We look for the biaxial strain in the (001) plane that brings the band gap of SiO2 (P4_12_12) to 5.428 eV, within 0.006 eV, using PBEsol+D3(BJ) calculations in GPAW. We take the structures as relaxed with PBE and do not relax them again. Only the settings -1.2, 0, +1.2 and +2.4 % are available for calculation.

At -1.2 %, the calculation returns 5.554 eV. No setting lies past the first one, and that first run gives a value that is too high. The search therefore turns to the remaining side and tries 0 %, which produces 5.513 eV. A linear estimate places the target around +2.5 %. We take the nearest setting, +2.4 %, and obtain 5.430 eV. That meets the target of 5.428 eV within the tolerance, so no further runs are needed.